Our task is to find, among 9 crystals that contain scandium, a crystal with a reflectance at 589 nm of 41.20 %, within 0.90 %. Each candidate is calculated in turn with HSE06, using VASP. Before starting, we list the band gap of each candidate, which is known from earlier calculations.

| candidate | band gap (eV) |
|---|---|
| ScAg2BiS4 (P2/m) | 1.6 |
| ScAg2SbS4 (P2/m) | 1.0 |
| ScB3N4 (P-43m) | 4.2 |
| ScN (zinc blende) | 3.6 |
| Sc3Ga5N8 (I-4m2) | 3.4 |
| La2ScAlO6 (R-3) | 6.2 |
| ScAg2AsS4 (P2/m) | 0.8 |
| ScCuS2 (I-42d) | 2.3 |
| Sc2CuAgS4 (P222_1) | 2.4 |

Among crystals that contain scandium, a larger band gap has mostly gone together with a lower reflectance at 589 nm in earlier results. We use this trend to decide which candidate to try next. The search opens with ScB3N4, whose calculated reflectance at 589 nm is 15.80 %. As the last result is too low, we pick ScAg2AsS4, whose band gap of 0.8 eV is smaller, and find 40.58 %. This crystal thus meets the target of 41.20 % within the tolerance, and the search is complete after two runs.